The aim is to find which of 16 crystals that contain phosphorus has a density of 3.915 g/cm³, within 0.100 g/cm³, calculating one candidate at a time with LDA in CP2K 2026.2. For all candidates the mean atomic mass is known in advance, as the table shows.

| candidate | structure | mean atomic mass (u) |
|---|---|---|
| Cd2As3P | C2 | 80.1 |
| AlGa2In2P5 | I-4m2 | 55.1 |
| Ga3In2P5 | R3m | 59.4 |
| Zn3P2 | Pn-3m | 51.6 |
| Ge3P2N2 | P2_1/m | 44.0 |
| MgZnP2C2 | Pmm2 | 29.3 |
| Al4As3P | P3m1 | 45.5 |
| Ni2AsP | P-6m2 | 55.8 |
| AlGaPN | R3m | 35.4 |
| AlGaBP3 | Cm | 33.4 |
| Al7As2P3N2 | Cm | 32.8 |
| Ga2InAs2P | I-4m2 | 72.5 |
| PN2Cl | P3m1 | 23.6 |
| Al5Sb2As2P | Cm | 55.9 |
| Ga2B2PN3 | Pmm2 | 29.3 |
| Al2GaSb2P | I-4m2 | 66.4 |

For crystals that contain phosphorus, earlier results indicate that density is mostly higher where mean atomic mass is higher. The search uses this to pick candidates. For the first candidate, Ga2B2PN3, the density comes out at 3.711 g/cm³. The value lies below the target. A candidate with a higher mean atomic mass is needed. Al7As2P3N2, at 32.8 u, gives 3.198 g/cm³. That is further from the target than before, so the mean atomic mass of Al7As2P3N2 did not predict it well. The search continues. Since the result is too low, Ge3P2N2 is chosen next for its higher mean atomic mass of 44.0 u, and it gives 4.530 g/cm³. Joining the last two results by a straight line gives a mean atomic mass of about 38.8 u. AlGaPN, with 35.4 u, is nearest among those left and yields 3.898 g/cm³. The search is complete after four runs, since this crystal meets the target.